This record addresses the following question: which of 15 crystals that contain gallium has a band gap of 1.0 eV, within 0.1 eV? The band gap is calculated for one candidate at a time with TPSS in VASP. All calculations start from structures previously relaxed with PBE. The mean atomic mass of each candidate is already known and is listed below.

| candidate | structure | mean atomic mass (u) |
|---|---|---|
| GaIn4Sb4As | R3m | 109.1 |
| GaInP2 | P3m1 | 61.6 |
| GaNi2Cu2Ag3 | Pmmm | 79.7 |
| Zn2Ga2Au | Ccc2 | 93.4 |
| Ga4SbAs3 | P-43m | 78.2 |
| Zn3Ga2O6 | R3m | 39.2 |
| LaGa2BO6 | R32 | 38.5 |
| Ga4As3P | P3m1 | 66.8 |
| GaInTeSe | P2/m | 97.8 |
| ScGaIn2O6 | R3 | 44.0 |
| Al2Ga3As4P | R3m | 59.4 |
| Zr2GaNi8Ag | R3m | 69.1 |
| Al4GaInN6 | Cm | 31.4 |
| Ga4Sb3As | P-43m | 89.9 |
| AlGa2As3 | Cm | 65.2 |

In earlier results for crystals that contain gallium, the band gap was mostly smaller when the mean atomic mass was higher. This tendency is used to select among the candidates.

The first candidate is GaNi2Cu2Ag3, with a band gap of 0.0 eV.

Since the result is below target, ScGaIn2O6 is chosen for its lower mean atomic mass of 44.0 u. It gives 2.3 eV.

On a straight line through the last two points, the target corresponds to a mean atomic mass of approximately 64.2 u. The nearest remaining crystal, AlGa2As3 (65.2 u), gives 0.7 eV.

A straight line through the last two results puts the target at a mean atomic mass of about 61.2 u. Of the remaining candidates, GaInP2 comes nearest (61.6 u) and gives 0.8 eV.

Too low, so the search moves to a lower mean atomic mass. Al2Ga3As4P, with 59.4 u, gives 1.0 eV.

As the result falls within the tolerance, this crystal is the one the search was for.